# Selecting a crystal by minimum direct gap from crystals of three elements

The task is to find, among 13 crystals of three elements, one with a minimum direct gap of 1.12 eV within 0.10 eV. Candidates are calculated one by one with PBEsol in GPAW. All structures come from an earlier relaxation with r2SCAN.

The mean atomic mass of the candidates, known in advance, is listed below.

<table>
<tr><th>candidate</th><th>mean atomic mass (u)</th></tr>
<tr><td>AgGaS2 (I-42d)</td><td>60.43</td></tr>
<tr><td>MgSn2O3 (P3m1)</td><td>51.62</td></tr>
<tr><td>Rb2SiF6 (Fm-3m)</td><td>34.78</td></tr>
<tr><td>TaTlS3 (Pnma)</td><td>96.30</td></tr>
<tr><td>TiGeO4 (Pnc2)</td><td>30.75</td></tr>
<tr><td>Al5InN6 (Cm)</td><td>27.81</td></tr>
<tr><td>LiMgN (half-Heusler)</td><td>15.08</td></tr>
<tr><td>Zn2BeS3 (P3m1)</td><td>39.33</td></tr>
<tr><td>ZnCd3Se4 (Pm)</td><td>89.81</td></tr>
<tr><td>BeSiN2 (I-42d)</td><td>16.28</td></tr>
<tr><td>BaPH (R3m)</td><td>56.44</td></tr>
<tr><td>InTlSe2 (I4/mcm)</td><td>119.29</td></tr>
<tr><td>K3AsS4 (I-42m)</td><td>40.06</td></tr>
</table>

Earlier results for crystals of three elements show that those with a higher mean atomic mass mostly have a smaller minimum direct gap. This guides the choice among the candidates.

1. First comes ZnCd3Se4. Its minimum direct gap is 0.55 eV.
2. This is too low, so the next candidate has a lower mean atomic mass: AgGaS2, at 60.43 u. It gives 0.97 eV.
3. A straight line through the two latest results gives about 49.94 u for the mean atomic mass. The nearest candidate left, MgSn2O3 at 51.62 u, gives 1.41 eV.
4. A straight line through the last two results puts the target at a mean atomic mass of about 57.43 u. Of the crystals left, BaPH comes nearest (56.44 u) and gives 1.08 eV.

Its result meets the target of 1.12 eV within the tolerance, and the search among the crystals ends.